The strain normal to the plane of Al2WMo (C2/m) should come to -0.893 %, within 0.100 %. The question is which biaxial strain in the (001) plane achieves this, and PBEsol calculations in VASP settle it. The calculations could be run only at -2, -1, +1 and +2 %.

The first run, at -1 %, gives 0.625 %. So far the value is too high. Physics tells us that a crystal that is stretched in a plane usually gets thinner across it. That points the search toward +1 %. The run there gives -0.620 %. The change went the right way without arriving. So the next run moves on to +2 %. It returns -1.230 %. No setting hits the target. The results for +1 % and +2 %, two neighbouring settings, bracket -0.893 %. Both miss by more than the tolerance. The nearest is +1 %, which gives -0.620 %. Drawing a straight line between the two results puts the target at roughly +1.4 %.

All of the calculations described so far appear below. They are listed in the order they were run.

| strain (%) | normal strain (%) |
|---|---|
| -1 | 0.625 |
| 1 | -0.620 |
| 2 | -1.230 |